The aim is to find, among 9 films that contain tantalum, one with an ionisation energy of 7.182 eV to within 0.100 eV. Each candidate is calculated in turn with PBE0@PBE in GPAW. The crystal structures had been relaxed with PBE before these calculations. Known values of the band gap, from earlier calculations, are as follows:

| candidate | crystal structure | film | band gap (eV) |
|---|---|---|---|
| TaAlO4(001) | C2/m | 18.6 Å | 6.465 |
| LiTaO3(11-20) | R3c | 10.4 Å | 5.973 |
| YTaO4(010) | P2/c | 5.5 Å | 7.317 |
| Ta2O5(010) | Pmmn | 19.7 Å | 3.567 |
| Na2TaNbO6(11-20) | R-3 | 11.1 Å | 5.371 |
| Ta3N5(001) | Cmcm | 15.5 Å | 3.038 |
| TaGaC2(11-20) | R3m | 6.9 Å | 2.039 |
| TaNbO5(010) | Cm | 5.8 Å | 5.159 |
| TaNO(001) | P2_1/c | 7.7 Å | 3.856 |

For films that contain tantalum, earlier results link a larger band gap to a higher ionisation energy in most cases. Candidates are picked with this in mind.

Starting with Ta3N5(001), we obtain 5.821 eV.

Since the value is below the target, we turn to TaNbO5(010), with a larger band gap of 5.159 eV. It returns 7.833 eV.

Linear estimate from the last two results: a band gap of about 4.473 eV. The nearest remaining candidate, TaNO(001) at 3.856 eV, gives 7.942 eV.

Against the rule of thumb, TaNO(001) took the value further from the target. The band gap alone does not decide the outcome, and we go on. To bring the value down, the next candidate has a smaller band gap. This is Ta2O5(010) at 3.567 eV, giving 7.228 eV.

That meets the target of 7.182 eV within the tolerance. The search ends here, after four runs.